Finding a crystal with a given density of states near the Fermi level among crystals that contain ruthenium

We searched 10 crystals that contain ruthenium for one with a density of states near the Fermi level of 0.913 states/eV per atom, within 0.010 states/eV per atom, computing the density of states near the Fermi level of each candidate in turn with PBEsol in CP2K.

The mean nearest-neighbour distance of every candidate is available from earlier calculations and is collected here.

| candidate | structure | mean nearest-neighbour distance (Å) |
|---|---|---|
| RuSiGe | half-Heusler | 2.5098 |
| Ru2SiGe | Pmn2_1 | 2.4639 |
| ZrRu2MoN2 | P4mm | 2.0673 |
| Ni3RuSi3Ge | R3 | 2.3807 |
| NbCo2Ru | P4/mmm | 2.6011 |
| RuMo3 | P2_1/m | 2.6482 |
| RhRu5 | C2/m | 2.6418 |
| AlCoNiRu | F-43m | 2.4924 |
| CoRu3 | Pmm2 | 2.5686 |
| AlNiRuW | F-43m | 2.5825 |

Among crystals that contain ruthenium, a larger mean nearest-neighbour distance has mostly gone with a higher density of states near the Fermi level in earlier results, and this guides which candidate to try.

A first calculation for AlNiRuW yields a density of states near the Fermi level of 0.734 states/eV per atom.

Since the result is too low, we chose RuMo3, whose mean nearest-neighbour distance is larger at 2.6482 Å, and obtained 0.915 states/eV per atom.

This lies within the tolerance around the target of 0.913 states/eV per atom, so this crystal is the one sought, found after two runs.